Tuning the lattice parameter a of Zn4TeSe3 (Amm2) by share of Se replaced by S

The aim is to find the share of Se replaced by S at which Zn4TeSe3 (Amm2) has a lattice parameter a of 3.97 Å, within 0.01 Å. Method: PBEsol in VASP. Calculations can be done at 0, 33.3, 66.7 and 100 % and at no other setting.

At 0 % the result is 4.07 Å. Starting at the extreme setting left a value that is too high. Every remaining setting lies on one side. The next run uses 33.3 % and gives 4.02 Å. By a straight line through the last two points, the target lies at about 67 %. 66.7 % is the nearest setting and gives 3.97 Å. That result is close enough to 3.97 Å. The search stops after three runs.